**GaAlN2 (P-4m2): choosing the biaxial strain in the (001) plane to obtain a given maximum zone-centre phonon frequency without LO shift**

At what biaxial strain in the (001) plane does the maximum zone-centre phonon frequency without LO shift of GaAlN2 (P-4m2) come to 674.2 cm⁻¹, within a tolerance of 2.0 cm⁻¹? This is settled by calculations at the vdW-DF level in SIESTA. Calculations are, however, available only at -2, -1, 0, +1 and +2 %, so the answer must be drawn from these settings alone.

Starting at 0 %, one obtains 662.0 cm⁻¹. The result lies below the target, but one run cannot indicate the direction to move. A second run at +1 % gives 649.7 cm⁻¹. On a linear estimate, the target should be met at approximately −1.0 %. The closest setting on offer is −1 %, and there the result is 674.1 cm⁻¹. The result lies within the tolerance, so no further runs are needed.